### How the biaxial strain in the (001) plane sets the in-plane stress of GaInN2 (Pmn2_1)

Calculations with PBE, run in VASP, are used to find the biaxial strain in the (001) plane that brings the in-plane stress of GaInN2 (Pmn2_1) to -2.88 GPa, allowing 0.60 GPa either way. The choice is limited, as the calculations can be carried out only at -2, -1, +1 and +2 %.

A first calculation at +1 % comes out at 2.93 GPa. At this point the value is too high. It is well established that more stretching needs more tensile stress, so -2 % is the sensible next step. It gives -6.56 GPa. The linear estimate from the two latest runs is about -0.8 %. Running at -1 %, the nearest possible setting, gives -3.16 GPa. Close enough to the target of -2.88 GPa, that result ends the search.

The table below lists every calculation described above, in the order in which it was carried out.

```
strain (%)  in-plane stress (GPa)
1                            2.93
-2                          -6.56
-1                          -3.16
```